Calculations with PET-OMat-S in UPET 0.3.1 are used to determine the biaxial strain in the (001) plane at which Fe2CoPd (Cmmm) reaches a volume per atom of 12.83 Å³, allowing a deviation of 0.01 Å³. Calculations are available only at 0, +0.5, +1 and +1.5 %, so the answer can be given only in terms of these settings.

At 0 %, the initial run produces 12.73 Å³.

It is established that stretching a crystal usually gives it more volume. As the value found up to this point is too low, the search continued at +0.5 %, where the calculation gave 12.78 Å³.

A straight line through the last two runs reaches the target at about +1.00 %. The nearest available setting is +1 %, which gives 12.83 Å³.

The result is thus within the tolerance, which concludes the search after three runs.